### The share of Te replaced by Se at which Te (P3_221) reaches a set lattice parameter c

This section looks for the share of Te replaced by Se that gives Te (P3_221) a lattice parameter c of 5.84 Å, within 0.04 Å. All runs use PBEsol in VASP. Calculations are available only at 0, 16.7, 66.7, 83.3 and 100 %.

At 0 %, the first run gives 5.97 Å. The first run used an extreme setting. Its value was too high. Only settings on one side remain. The next run uses 16.7 %. It gives 5.84 Å. This is within the tolerance. The search ends here.